There are 11 crystals that contain silver to choose from, and the aim is a Debye temperature of 288 K, within 9 K. Each candidate's Debye temperature is computed separately at the HSE06 level in the unnamed code.

The volume per atom of every candidate is already known from previous calculations. The values are as follows.

```
candidate   structure  volume per atom (Å³)
Al4Co2AgRu     I4/mmm                12.744
Al2NiAg       Heusler                13.929
NaCdAgSiS4        I-4                23.331
AlAg          WC type                16.702
CdCuAgSiS4        I-4                20.873
ScAgS2           P3m1                21.013
Mg2GaAgSe4      I-42m                25.762
ZrTiAg         P4/nmm                19.150
Ga2CuAgSe4        I-4                23.618
AgGaS2           P3m1                18.979
Al4Ni3Ag         Cmmm                12.832
```

Among crystals that contain silver, a larger volume per atom has generally gone together with a lower Debye temperature in earlier results. The search makes use of this.

We begin with ZrTiAg, which gives 322 K.

The next candidate, CdCuAgSiS4, has a larger volume per atom, namely 20.873 Å³, since the last result was too high. Its value is 286 K.

This is the crystal that was looked for, and no further candidates need be examined.